Question: at which strain along [001] under uniaxial stress does the effective electron mass of Ge2Sn2Te3Se (Cm) reach 0.28 mₑ, within 0.01 mₑ? Calculations with PBE in VASP are used to answer it. Runs are available only at -1.6, 0, +0.8 and +1.6 %.

The first run, at +1.6 %, gives 0.15 mₑ. Run one was made at the end of the range and returned too low a value. That leaves settings on one side only. +0.8 % comes next and gives 0.18 mₑ.

From the last two points, a linear estimate places the target at about -1.87 %. The run at -1.6 %, the closest setting, returns 0.28 mₑ. Since this is within tolerance, the search ends after three runs.